Selecting among crystals that contain bismuth by mean nearest-neighbour distance

Among 11 crystals that contain bismuth, we want the one whose mean nearest-neighbour distance lies within 0.0400 Å of 2.4434 Å. We calculate the mean nearest-neighbour distance for one candidate at a time with PBEsol, using VASP. The table below gives the known mean atomic mass of each candidate.

```
candidate	structure	mean atomic mass (u)
SrBi2	Cmcm	168.53
Ga2In2BiAs3	P3m1	100.35
Ca2TaBiO6	Pmm2	56.61
KTi2BiO6	P4/mmm	43.98
LiCuRhBi	F-43m	95.59
Ta2Fe2BiSb	P-4m2	134.05
Al2BiP	R3m	73.48
TiCuBi	P6_3/mmc	106.80
InCu2Pd2SnBi2	P3m1	123.93
In4Bi3Sb	Amm2	151.00
Mg3BiH3	Pm-3m	40.70
```

Earlier results for crystals that contain bismuth show that those with a higher mean atomic mass mostly have a larger mean nearest-neighbour distance. We use this to guide the choice of the next candidate. First up is Ga2In2BiAs3, with a calculated mean nearest-neighbour distance of 2.5817 Å. That is above the target, so the next candidate should have a lower mean atomic mass: Al2BiP, whose mean atomic mass is 73.48 u. It gives 2.4691 Å. That meets the requirement, and this crystal is the one the search was after. The search took two runs.